**BaSrHf2O6 (Cmcm): Debye temperature against share of Hf replaced by Zr**

Runs with MACE-MPA-0+D3(BJ) in MACE are used to find the share of Hf replaced by Zr at which BaSrHf2O6 (Cmcm) reaches a Debye temperature of 492 K. A deviation of up to 2 K is accepted. The settings available for runs are 0, 25, 75 and 100 %, and no others.

We start at 100 %. The result is 504 K. The first run at an extreme setting gave a value that was too high. This leaves settings on one side only. We therefore try 25 %. The result is 474 K. A linear estimate from the last two runs points to about 70 %. We run at 75 %, the closest setting available. The result is 493 K. This is close enough to the target of 492 K. The search is complete.